On the biaxial strain in the (0001) plane needed for a given volume per atom in Ge3N4 (P6_3/m)

Which biaxial strain in the (0001) plane gives Ge3N4 (P6_3/m) a volume per atom of 12.66 Å³, within 0.01 Å³, is determined here by calculations with PBE in GPAW 26.7.0. Runs could be performed at -1.5, -1, -0.5 and 0 % and at no other settings.

A first calculation at 0 % gives 12.86 Å³.

The value so far was too high. Since stretching a crystal usually gives it more volume, the next run moved to -1 %, which gave 12.66 Å³.

That result is within the tolerance, and no further runs were needed.